# Selecting from crystals of three elements a crystal with a chosen minimum direct gap

We now seek, among 9 crystals of three elements, a crystal with a minimum direct gap of 2.92 eV, allowing 0.10 eV. The minimum direct gap is obtained with LDA in GPAW 26.7.0 for one candidate after another. The geometry of each crystal comes from an earlier relaxation with PBE, which is a different method from the one used here.

For every candidate the mean atomic mass is already known, and the table below lists it.

```
candidate,structure,mean atomic mass (u)
NbFeSb,half-Heusler,90.2
SnSiO4,C222_1,35.1
Zr3HfO8,Pmm2,48.3
Al2GaN3,Cm,27.6
ZnCd2S3,Imm2,64.4
Pb5Se3S2,C2/m,133.7
TaNbS5,Cm,62.0
ZrSi2O6,C222,27.0
HfGeO3,Amm2,59.8
```

Within crystals of three elements, earlier results show a higher mean atomic mass mostly paired with a smaller minimum direct gap, and this is what guides the choice here.

First we calculate TaNbS5, which gives 0.72 eV.

Too low. Following the rule of thumb, we choose ZrSi2O6, whose mean atomic mass of 27.0 u is lower, and find 5.01 eV.

The two latest results, taken on a straight line, point to a mean atomic mass of roughly 44.1 u. We choose Zr3HfO8, whose mean atomic mass of 48.3 u is the nearest remaining, and obtain 4.12 eV.

Too high. Following the rule of thumb, we choose HfGeO3, whose mean atomic mass of 59.8 u is higher, and find 2.98 eV.

Since the result is within the tolerance, the search has found its crystal.